Exercise: adjusting the biaxial strain in the (0001) plane to set the density of Mo4Se7S (P3m1)

For Mo4Se7S (P3m1), which biaxial strain in the (0001) plane gives a density of 7.17 g/cm³, to within 0.02 g/cm³? Calculations with PBE+D3(BJ), run in VASP, will tell us. Calculations are possible at -3.6, -2.4, -1.2 and 0 %, but not at any setting in between.

The first run, at 0 %, gives 6.91 g/cm³. Our value is too low. It is known that stretching a crystal usually lowers its density, so the search continues with -1.2 %. This gives 7.04 g/cm³. A straight line through the last two runs reaches the target at about -2.4 %. The nearest available setting is -2.4 %, which gives 7.18 g/cm³. The target of 7.17 g/cm³ is met within the tolerance, and the search ends here.